Candidates from a set of 9 films with (001) faces that contain oxygen are calculated in turn, with revTPSS in VASP 6.6.1, until one has an ionisation energy within 0.050 eV of 6.030 eV. The geometries come from an earlier relaxation with r2SCAN. For each candidate, the band gap is already available from previous calculations.

```
candidate	crystal structure	film	band gap (eV)
MgTi2O5(001)	Cmcm	10.0 Å	2.4
GeO2(001)	rutile	4.3 Å	0.9
SnO2(001)	P4_2/mnm	4.8 Å	0.7
Ag4WO4(001)	I4/mmm	9.7 Å	1.4
Al2O3(001)	C2/m	10.9 Å	3.0
NaIO4(001)	I4_1/a	5.9 Å	2.8
CaMoO4(001)	I4_1/a	11.3 Å	3.5
SiGeO4(001)	P-42_1m	16.8 Å	1.3
CsClO4(001)	F-43m	16.2 Å	6.0
```

The choice is guided by earlier results for films with (001) faces that contain oxygen. In these, a larger band gap mostly accompanies a higher ionisation energy.

Starting with Ag4WO4(001), the result is 5.210 eV.

This is too low, so a crystal with a larger band gap is next: Al2O3(001), with 3.0 eV. It gives 6.561 eV.

A linear estimate places the target at a band gap of about 2.4 eV. Among those not yet calculated, MgTi2O5(001) comes closest with 2.4 eV. It yields 6.035 eV.

This crystal fulfils the condition. The search ends after three runs.